Using the unnamed code with HSE06, we locate the biaxial strain in the (100) plane at which Sc2Ge2O7 (C2/m) reaches a strain normal to the plane of −1.11 % to within 0.20 %. The available settings are limited to -1.5, -0.75, +0.75 and +1.5 %.

At +1.5 %, the first calculation yields −1.51 %. We know that a crystal that is stretched in a plane usually gets thinner across it. As the present value is too low, the search continues with −0.75 % and obtains 0.73 %. From a straight line through the two most recent runs, the target lies at roughly +1.10 %. At +0.75 %, the closest available setting, we find −0.75 %. Between +0.75 % and +1.5 %, two adjacent settings, the result passes the target of −1.11 %, but neither run lands within the tolerance. We report +0.75 % as the closest, with −0.75 %. Linear interpolation places the target at about +1.11 %.